**The transverse speed of sound of crystals of the Cu3Au type that contain gold and the search for a target value**

This section describes a search among 11 crystals of the Cu3Au type that contain gold for a transverse speed of sound of 2.524 km/s, allowing 0.050 km/s. Candidates are calculated one at a time with PBEsol in VASP.

Before the search begins, the mean atomic mass is known for all candidates. The values are listed below.

```
candidate  mean atomic mass (u)
AgAu3                       175
ZnAu3                       164
Cu3Au                        97
AlAu3                       154
Au3Rh                       173
AuPt3                       196
MnAu3                       161
Co3Au                        93
LiAu3                       149
MgAu3                       154
CdAu3                       176
```

Among crystals of the Cu3Au type that contain gold, a higher mean atomic mass mostly goes with a lower transverse speed of sound, as earlier results show. This tells us which candidates to try first.

We begin with AgAu3, whose transverse speed of sound comes out at 1.328 km/s. We are below the target, so a crystal with a lower mean atomic mass comes next. For Co3Au, with 93 u, the value is 2.887 km/s. Since the value is too high, we choose Cu3Au, which has a higher mean atomic mass of 97 u. The calculation yields 2.111 km/s. The search ends here without a match. Taken together, the results so far and the rule that guided the search place the wanted crystal at a mean atomic mass between 93 u and 97 u. However, none of the candidates still untried falls in that interval. The nearest result came from Co3Au, with 2.887 km/s.